This search targets a band gap of 1.392 eV, within 0.050 eV, among 8 crystals of space group P3m1 that contain phosphorus. Each candidate is calculated separately with optB88-vdW in VASP. All structures had been relaxed with PBEsol prior to these calculations. For all candidates, the mean atomic mass is available beforehand:

| candidate | mean atomic mass (u) |
|---|---|
| AlGa3As2P2 | 56.0 |
| Al2AsP | 40.0 |
| In3As2P | 87.5 |
| AlGa3P2N2 | 40.8 |
| Al2BiP | 73.5 |
| Al2SbP | 51.7 |
| MgGePN | 35.5 |
| AlGa3Sb2P2 | 67.7 |

Among crystals of space group P3m1 that contain phosphorus, previous calculations indicate that those with a higher mean atomic mass tend to have a smaller band gap. The search uses this trend. First, In3As2P is calculated, yielding 0.000 eV. The result falls short of the target. We turn to Al2SbP, whose mean atomic mass is lower at 51.7 u, and obtain 0.494 eV. Since the value lies below the target, we choose MgGePN, a crystal with a lower mean atomic mass (35.5 u). It returns 1.374 eV. This is the crystal sought, and the search ends after three runs.